## Selecting a crystal with a set minimum direct gap from sheets that contain indium

Goal: a minimum direct gap of 1.19 eV, within 0.04 eV, among 8 sheets that contain indium. One candidate per run, calculated with PBEsol+D3 in SIESTA. Each candidate's mean nearest-neighbour distance, as obtained in earlier calculations, is given here.

| candidate | form | mean nearest-neighbour distance (Å) |
|---|---|---|
| In2TeSe | 2 layers | 2.7374 |
| InS | 3 layers | 2.5603 |
| GaInS2 | single layer | 2.4392 |
| GaInTe2 | turned 180°, Te over Te | 2.6788 |
| In3Se2S | 2 layers | 2.5924 |
| In4Se3S | single layer | 2.6074 |
| GaInSe2 | single layer | 2.5654 |
| InSe | 3 layers | 2.6532 |

Earlier results for sheets that contain indium indicate that those with a larger mean nearest-neighbour distance mostly have a smaller minimum direct gap, and the search uses this. Run 1: In4Se3S, giving 1.92 eV. Since the value is too high, the next candidate is In2TeSe, whose mean nearest-neighbour distance is larger (2.7374 Å). Result: 0.92 eV. A straight line through the last two results puts the target at a mean nearest-neighbour distance of about 2.7023 Å. Of the remaining candidates, GaInTe2 comes nearest (2.6788 Å) and gives 1.19 eV. With this crystal the target 1.19 eV is met, and the search ends after three runs.